# Candidates from point defects in crystals that contain hafnium with a required maximum gap near the Fermi level

This search goes through 10 point defects in crystals that contain hafnium to find one with a maximum gap near the Fermi level of 1.22 eV within 0.03 eV. The calculations use r2SCAN+D3(BJ) in the unnamed plane-wave code, one crystal at a time. Previous calculations have established the distance to the site's neighbours of each candidate. These values are collected here.

```
candidate   crystal structure                      defect  mean distance to neighbours (Å)
HfNb3O6                   R-3  Zr-doped, cell of 40 atoms                             2.10
Sr2HfTiO6                I4/m  Bi-doped, cell of 40 atoms                             2.16
Hf3Ge3N8                 Imm2   O-doped, cell of 28 atoms                             2.13
HfSn2SeS5                P3m1  Te-doped, cell of 36 atoms                             2.84
Zr2Hf3Se10              P-3m1  Te-doped, cell of 45 atoms                             2.87
HfSnSe2S2                P3m1   F-doped, cell of 24 atoms                             2.34
ZrHf3Se3S5                 Cm  Sc-doped, cell of 24 atoms                             2.61
Hf2SnSe3S3               P3m1  In-doped, cell of 36 atoms                             2.62
ZrHf2S6                 P-3m1  Cl-doped, cell of 36 atoms                             2.67
HfSn3SeS7                 R3m  Sb-doped, cell of 48 atoms                             2.62
```

Earlier results for point defects in crystals that contain hafnium show that those with a larger distance to the site's neighbours mostly have a smaller maximum gap near the Fermi level. This guides the choice of the next candidate. For Sb-doped HfSn3SeS7, the first crystal calculated, the result is 0.48 eV. To bring the value up, we go to a smaller distance to the site's neighbours. The candidate Zr-doped HfNb3O6, at 2.10 Å, gives 1.24 eV. This crystal is the one sought, and the search ends with two runs in total.